Among 8 crystals of space group Pmn2_1, we look for one with a density of states near the Fermi level of 0.48 states/eV per atom, to within 0.01 states/eV per atom. Each candidate is calculated in turn, with r2SCAN in Quantum ESPRESSO. For the structures, we relied on a prior relaxation with PBEsol.

Each candidate's mean atomic mass is known in advance, and the table lists it.

```
candidate  mean atomic mass (u)
ScTaB2                       62
CoNiSi2                      43
CoAgSi2                      56
VMnP2                        42
MnCoB2                       34
NiPdSi2                      55
HfNiSi2                      73
NiPtSi2                      77
```

Among crystals of space group Pmn2_1, a higher mean atomic mass mostly goes with a lower density of states near the Fermi level, according to earlier results. That helps us pick the next candidate.

Our first calculation, for VMnP2, gives 0.66 states/eV per atom. Since the result is above the target, we pick ScTaB2, with a higher mean atomic mass of 62 u. Result: 0.48 states/eV per atom. That matches 0.48 states/eV per atom within the tolerance, so this crystal is our answer.